Finding the share of P replaced by As that gives AlP (wurtzite) a chosen volume per atom

At which share of P replaced by As does the volume per atom of AlP (wurtzite) reach 23.645 Å³, to within 0.100 Å³? Calculations with PBE in GPAW 26.7.0 answer the question. The available runs cover 0, 33.3, 66.7, 83.3 and 100 % and nothing in between.

The first run, at 66.7 %, gives 22.645 Å³. That is too low, and a single run does not show which way to go, so a second run follows at 0 %. It gives 20.926 Å³.

Since the result moved away from the target, the next run is at 100 %, on the opposite side. It returns 23.583 Å³. At 100 %, with 23.583 Å³, the target of 23.645 Å³ is met. The search took three runs.

Here are all the runs from this search, in the order they were carried out.

```
share replaced (%)	volume per atom (Å³)
66.7	22.645
0	20.926
100	23.583
```